Locating a target cohesive energy among crystals that contain aluminium

Among 9 crystals that contain aluminium, one with a cohesive energy of 4.11 eV/atom, within 0.08 eV/atom, is sought. The cohesive energy is calculated for one candidate after another with PBEsol in VASP. Prior to these calculations, the structures had been relaxed with HSE06.

Each candidate is listed below with its mean atomic mass, known in advance.

```
candidate        mean atomic mass (u)
ZnAlAsSe (R3m)                  61.56
AlAgO2 (R-3m)                   41.71
AlB2SbP2 (P3m1)                 38.72
AlAuS2 (P3m1)                   72.02
AlCuS2 (R-3m)                   38.66
AlCuO2 (R-3m)                   30.63
AlAgS2 (P3m1)                   49.74
AlCdAsS (R3m)                   61.59
ZnAlSbSe (R3m)                  73.27
```

It is known from earlier results for crystals that contain aluminium that the cohesive energy is mostly lower when the mean atomic mass is higher. The search is directed accordingly. The first candidate is ZnAlSbSe, for which a cohesive energy of 3.24 eV/atom is obtained. Too low a value is obtained, so the search moves to a lower mean atomic mass. For ZnAlAsSe, with 61.56 u, the result is 3.50 eV/atom. From a linear estimate through the last two results, the target corresponds to a mean atomic mass of about 34.09 u. The closest remaining candidate is AlCuO2, with 30.63 u, which yields 5.78 eV/atom. A mean atomic mass of about 53.28 u is estimated for the target by a straight line through the last two points. AlAgS2, with 49.74 u, comes nearest and yields 4.13 eV/atom. With this result, the search is concluded. This crystal meets the target.